This search looked for the strain along [001] under uniaxial stress that brought the volume per atom of Zn3CdTe4 (Amm2) to 30.31 Å³, with a tolerance of 0.01 Å³, using PET-MAD-S 1.6 in UPET 0.3.1. The set of settings at which runs could be made was restricted to 0, +0.8, +1.6 and +2.4 %.

At 0 %, the first run gave 30.12 Å³. Because stretching a crystal usually gives it more volume, a result that was too low indicated which side to search next. The workflow ran +0.8 % and obtained 30.18 Å³.

From the last two runs, a linear estimate placed the target near +2.53 %. The nearest available setting, +2.4 %, gave 30.31 Å³. This met the tolerance, and no further runs were needed. In total, three runs were made.